The biaxial strain in the (001) plane that gives SiGeO4 (Cmmm) a chosen minimum direct gap

At what biaxial strain in the (001) plane does the minimum direct gap of SiGeO4 (Cmmm) come to 4.92 eV, within a tolerance of 0.02 eV? Calculations with mBJ in VASP are used to find out. Atomic positions and cells were taken from a prior relaxation with PBEsol. For this question the available runs cover -1, 0, +1 and +2 % only.

A first calculation at 0 % returns 4.78 eV.

That falls short of the target, but one run alone does not reveal the direction to take. A second run at +1 % yields 4.65 eV.

Taking a straight line through the previous two runs, the target falls at about -1.1 %, and the closest setting that can be used, -1 %, produces 4.92 eV.

The result lies within the allowed deviation from the target, so the search ends after three runs.

For reference, every run mentioned so far appears below, in the sequence in which it was performed.

```
strain (%),minimum direct gap (eV)
0,4.78
1,4.65
-1,4.92
```